At which pressure does the minimum direct gap of MnGeO3 (R-3) come to 3.76 eV, give or take 0.02 eV? We answer this with HSE06 runs in VASP. Before these calculations, all structures had been relaxed with r2SCAN. The available settings are limited to 0, 5, 10, 15 and 20 GPa, and the answer must be sought among these.

At 0 GPa the first run comes out at 3.65 eV.

First run was at the edge of the available settings, and the value fell short. That leaves only settings on one side to try. Running 10 GPa next: 3.84 eV.

Going by a linear estimate, about 5.8 GPa. The nearest setting is 5 GPa, giving 3.75 eV.

Close enough to 3.76 eV, so we're done.